## Going through crystals of three elements to hit a chosen effective electron mass

Here we have 12 crystals of three elements, and we want the one whose effective electron mass is 0.13 mₑ, within 0.02 mₑ. We'll compute effective electron mass candidate by candidate with PBE in CP2K.

The table below collects the band gap of the candidates, as found in earlier calculations.

<table>
<tr><th>candidate</th><th>structure</th><th>band gap (eV)</th></tr>
<tr><td>Al4SbP3</td><td>Amm2</td><td>0.462</td></tr>
<tr><td>HfGeO4</td><td>Pmn2_1</td><td>1.738</td></tr>
<tr><td>Na3BrO</td><td>Pm-3m</td><td>1.833</td></tr>
<tr><td>ZnCd3S4</td><td>P-4m2</td><td>1.128</td></tr>
<tr><td>Mg3Se2S</td><td>Imm2</td><td>2.423</td></tr>
<tr><td>ZnGeO2</td><td>Pmn2_1</td><td>1.748</td></tr>
<tr><td>RbK5S6</td><td>Amm2</td><td>1.393</td></tr>
<tr><td>MgZnSe2</td><td>P3m1</td><td>1.516</td></tr>
<tr><td>SrCaSi</td><td>Pnma</td><td>0.506</td></tr>
<tr><td>NaLaO2</td><td>R-3m</td><td>3.812</td></tr>
<tr><td>Cs4PbCl6</td><td>R-3c</td><td>4.241</td></tr>
<tr><td>MgPb2F6</td><td>P-3m1</td><td>4.476</td></tr>
</table>

For crystals of three elements, a larger band gap has mostly gone with a larger effective electron mass in earlier results, so that's a useful guide here.

Starting with MgPb2F6, the result is 0.74 mₑ.

Too high. Next is MgZnSe2, whose band gap is smaller at 1.516 eV, and it gives 0.13 mₑ.

This one meets the target of 0.13 mₑ within the tolerance, which makes it the crystal we were after.